Targeting a prescribed density of ZrTiGe2O6 (R3m) via the strain along [0001] under uniaxial stress

Objective: the strain along [0001] under uniaxial stress at which ZrTiGe2O6 (R3m) has a density of 4.53 g/cm³, to within 0.01 g/cm³. Method: SevenNet-0 as implemented in SevenNet. Calculations are available only at the following settings: -2.4, -1.2, 0, +1.2 and +2.4 %.

Starting at 0 %, the calculation returns 4.57 g/cm³.

It is known that stretching a crystal usually lowers its density. As the value so far is too high, the search moves to +2.4 %, which gives 4.49 g/cm³.

Taking the last two results as linear gives about +1.2 % for the target. The nearest available setting is +1.2 %, with 4.53 g/cm³.

This lies within the tolerance, and the search ends.